We want the mean nearest-neighbour distance of KNa2Sb (Heusler) to come to 3.127 Å, within 0.010 Å, by changing the pressure. Calculations with PBEsol in VASP 6.6.1 show when it does. Only the settings 0, 1.5, 3 and 6 GPa are available for runs.

The first run, at 0 GPa, gives 3.328 Å. Because pressure usually brings the atoms closer together, a value that is too high points to 1.5 GPa. That run gives 3.258 Å. A linear estimate from the last two runs points to about 4.3 GPa, so we run at 3 GPa, the closest setting, and get 3.204 Å. A straight line through the last two runs reaches the target at about 5.1 GPa. The nearest available setting is 6 GPa, which gives 3.121 Å. The result is within the tolerance, so no more runs are needed. The search took four runs.